Which of 12 crystals of space group P-4m2 has a volume per atom of 31.51 Å³, within 0.70 Å³? I calculate the volume per atom one candidate at a time with MACE-MPA-0 in MACE. Below, I list the known mean atomic mass of every candidate.

\begin{tabular}{lr}
\hline
candidate & mean atomic mass (u) \\
\hline
Cr3Fe3Ni2P2 & 50 \\
AlGa2AsP4 & 46 \\
Mg2CdAs2 & 62 \\
SiGeSn2 & 85 \\
AlGaInSb3 & 96 \\
SiSnC2 & 43 \\
Hf2Ni2SiGe & 96 \\
HoGa3Cd2Co & 94 \\
TiNbSe4 & 76 \\
Zr2HfGeS8 & 58 \\
Ga3CuAs2Se2 & 73 \\
MnHgTe2 & 128 \\
\hline
\end{tabular}

Among crystals of space group P-4m2, a higher mean atomic mass has mostly gone with a larger volume per atom in earlier results. This guides which candidate I try next.

Starting with HoGa3Cd2Co, I obtain 19.48 Å³. Below the target, so the next candidate should have a higher mean atomic mass. MnHgTe2, at 128 u, gives 34.80 Å³. Too high. I pick AlGaInSb3, with a lower mean atomic mass of 96 u, and get 31.81 Å³. The result is close enough to 31.51 Å³. I take this crystal as the answer.